The mean nearest-neighbour distance of Ga2SbAs (P-4m2) should come to 2.6057 Å, within 0.0060 Å. Runs with PET-MAD-S 1.6 in UPET search for the share of Ga replaced by In that gives it. We can run at 0, 25, 50, 75 and 100 % only.

A first run at 50 % yields 2.5861 Å. That is too low, and one run does not show which way to go, so a second run follows at 0 %: 2.5298 Å. A straight line through the last two runs reaches the target at about 67 %. The nearest available setting, 75 %, gives 2.6016 Å. With this result inside the tolerance, the search is complete.